# Adjusting strain along [010] under uniaxial stress to reach a target volume per atom in Si3GeO8 (C2)

At which strain along [010] under uniaxial stress does Si3GeO8 (C2) have a volume per atom of 14.20 Å³, to within 0.03 Å³? Calculations with rigid-ion Morse in LAMMPS are used to answer this. The available settings are -1.6, -0.8, 0, +0.8 and +1.6 %, and runs at settings in between are not possible.

The search begins at +1.6 %, which gives 14.85 Å³. The value so far is too high. Because stretching a crystal usually gives it more volume, the next run uses 0 %, which gives 14.49 Å³.

Next, -1.6 % is chosen as the setting nearest to -1.29 %, where a straight line through the last two runs meets the target. It gives 14.21 Å³. Being within the tolerance, this result concludes the search.